# Search over share of Cu replaced by Pd for a specified lattice parameter b of CoNiCu2 (Pmm2)

The task is to find the share of Cu replaced by Pd at which the lattice parameter b of CoNiCu2 (Pmm2) reaches 3.597 Å, to within 0.004 Å. Calculations with EAM in LAMMPS 22 Jul 2025 are used to answer it. Calculations can only be run at the following settings: 0, 25, 50, 75 and 100 %.

Starting at 100 %, the value obtained is 3.648 Å.
Because the first setting was at the edge of the range and its value was too high, the remaining settings all lie in one direction. 50 % follows and returns 3.585 Å.
With the target bracketed by 50 % and 100 %, the next run was made at 75 %: 3.600 Å.
This meets the target of 3.597 Å within tolerance. The search is complete after three runs.
An interpolation between the results places an exact 3.597 Å at about 70.0 %.